Biaxial strain in the (001) plane as a route to a target mean nearest-neighbour distance in InP (zinc blende)

To find the biaxial strain in the (001) plane that brings the mean nearest-neighbour distance of InP (zinc blende) to 2.5380 Å within 0.0020 Å, runs with SCAN in GPAW are made at several settings. Runs could be performed at -2, -1, 0, +1 and +2 % and at no other settings.

A first calculation at +2 % gives 2.5629 Å.

The value so far was too high. Since stretching a crystal usually moves its atoms apart, the next run moved to +1 %, which gave 2.5549 Å.

On a straight line through the two latest results, the target falls at about -1.1 %, and the run at -1 %, the nearest available setting, gives 2.5390 Å.

Since this is within the tolerance of the target value, the search was complete after three runs.